For YScAl2O6 (P-3m1), we vary the biaxial strain in the (0001) plane until the minimum direct gap matches 4.178 eV to within 0.008 eV, calculated with PBE in VASP 6.6.1. No setting other than -3, -2, -1 and 0 % can be sampled.

We start at 0 % and obtain 4.122 eV. The opening run at the edge of the range produced a value that is too low. With one side excluded, the search continues at -1 %, which yields 4.180 eV.

This lies within the tolerance, and the search ends after two runs. Linear interpolation places exactly 4.178 eV at roughly -0.97 %.